This exercise finds the pressure giving ZnSe (zinc blende) a band gap of 1.15 eV, within 0.01 eV. All runs are PBE calculations in VASP. Only the settings 0, 1, 2 and 3 GPa are available for runs.

The search begins at 1 GPa, with a result of 1.21 eV. Too high, but a single point does not tell the direction. The second run, at 0 GPa, gives 1.15 eV. The deviation from the target of 1.15 eV is within the tolerance, so no further runs are needed.